Our target is a band gap of 0.783 eV for ZrSiC2 (P3m1), with a tolerance of 0.006 eV. The quantity to vary is the biaxial strain in the (0001) plane. Calculations are done with LDA in SIESTA 5.4.2. The geometries used here come from an earlier relaxation with r2SCAN. The allowed settings are -1.6, -0.8, 0, +0.8 and +1.6 %, and no others.

Step 1: run at 0 %. The value is 0.817 eV. We are above the target. To find the direction, we make a second run at -0.8 %. It yields 0.787 eV. That is close enough to 0.783 eV. No further run is needed.